We now ask at which strain along [0001] under uniaxial stress the volume per atom of InAlN2 (P3m1) reaches 13.31 Å³, to within 0.01 Å³, and we answer this with calculations using PBE in GPAW. Here the choice is limited: a run can be performed at 0, +0.5, +1 and +1.5 %, and at no other setting.

At +1.5 %, the first calculation gives a value of 13.35 Å³. To correct a value that is too high, we use the fact that stretching a crystal usually gives it more volume. It points to +1 % as the next setting, for which we find 13.31 Å³. With 13.31 Å³ at +1 %, the target of 13.31 Å³ is reached, and the search ends after two runs.